This section describes a search for the thickness of a hydrogen-capped film with (001) faces that brings the minimum direct gap of SiGe2 (C2/c) to 1.1 eV, with a tolerance of 0.1 eV. All runs use PBEsol in GPAW 26.7.0. Runs are restricted to the settings 6.5, 9.7, 12.9 and 16.2 Å.

At 9.7 Å, a value of 0.9 eV is obtained in the first run.

The result is too low, and one run does not show which way the setting should be changed. A second run is therefore made at 12.9 Å, giving 0.8 eV.

The last step went in the wrong direction, so the next run is made on the other side, at 6.5 Å. It gives 1.1 eV.

The search therefore ends, the target of 1.1 eV having been reached within the tolerance after three runs.